Sought here is the biaxial strain in the (0001) plane that gives Sc3InN4 (R-3m) a minimum direct gap of 1.313 eV within 0.010 eV. The values come from PBEsol in VASP. Runs are possible only at -3, -2, -1 and 0 %.

Starting at 0 % yields 1.580 eV. Too high: that was the outcome of the first run, made at the end of the available range. With the search now confined to one side, -1 % is tried next and gives 1.499 eV. Drawing a straight line through the last two points puts the target near -3.3 %, so -3 % comes next and gives 1.319 eV. Target reached: -3 % gives 1.319 eV, close enough to 1.313 eV, after three runs in all.